# A screen of films that contain aluminium for a given band gap

We search among 9 films that contain aluminium for one with a band gap of 0.656 eV. A difference of 0.040 eV is allowed. Each candidate is calculated in turn with PBE in GPAW. We already have the mean nearest-neighbour distance for all candidates from earlier calculations. They are listed below.

```
candidate           crystal structure                    film  mean nearest-neighbour distance (Å)
Mg2AlAu(0001)                       –  8 Å, Al at the surface                                2.737
Al2Cu(101)                     I4/mcm                   9.5 Å                                2.521
AlN(11-20)                   wurtzite                  11.0 Å                                1.866
Mn2Al5(100)                    P4/mbm                   4.4 Å                                2.550
AlInSbP(11-20)                   P3m1                   8.5 Å                                2.513
AlInBAs3(11-20)                  P3m1                   7.9 Å                                2.305
ZrAl(11-20)                   WC type                   7.7 Å                                2.856
MgAl2Cu(001)                     Cmcm                   3.6 Å                                2.548
Al3Ga2SbAs4(11-20)                R3m                   6.2 Å                                2.498
```

Earlier results for films that contain aluminium show a pattern. Those with a larger mean nearest-neighbour distance mostly have a smaller band gap. We use this to choose the next candidate.

1. We begin with Mn2Al5(100) and obtain 0.000 eV.
2. Too low. We need a smaller mean nearest-neighbour distance, so we take AlInBAs3(11-20) (2.305 Å). It gives 0.822 eV.
3. The value is above the target. Next comes Al3Ga2SbAs4(11-20), whose mean nearest-neighbour distance is larger at 2.498 Å. The result is 0.280 eV.

The search is over, and it found nothing. By the results and the search rule, the mean nearest-neighbour distance of the wanted crystal should be between 2.305 Å and 2.498 Å. No untried candidate has a value there. The best result was that of AlInBAs3(11-20), which gave 0.822 eV.